How biaxial strain in the (001) plane controls the volume per atom of Ba2ZrHfO6 (Fm-3m)

Goal of this search: a volume per atom of 14.90 Å³ for Ba2ZrHfO6 (Fm-3m), with a tolerance of 0.03 Å³. The setting varied is biaxial strain in the (001) plane. Calculations use SevenNet-l3i5 in SevenNet 0.13.0. Each run must use one of the listed settings. These are -3, -2, -1 and 0 %.

The search begins at 0 %, with a result of 15.13 Å³. We know that stretching a crystal usually gives it more volume. The current value is too high. This points to -1 % as the next setting. The result is 14.91 Å³. The result matches 14.90 Å³ within the tolerance. We stop here.